For MgZnO2 (R-3m), the strain along [0001] under uniaxial stress is varied until the birefringence equals -0.044 within 0.003. Each run is a PBEsol calculation in the unnamed code. Runs are available only at the following settings: -2, 0, +1 and +2 %.

At 0 %, the first result is -0.038. This is above the target. One run does not show which direction to go, so a second run is made at -2 %. It gives -0.051. The results for the adjacent settings -2 % and 0 % enclose -0.044, yet each lies outside the tolerance. The closest result belongs to 0 % and amounts to -0.038. Joining the two results by a straight line gives an estimate of about -0.9 % for the target.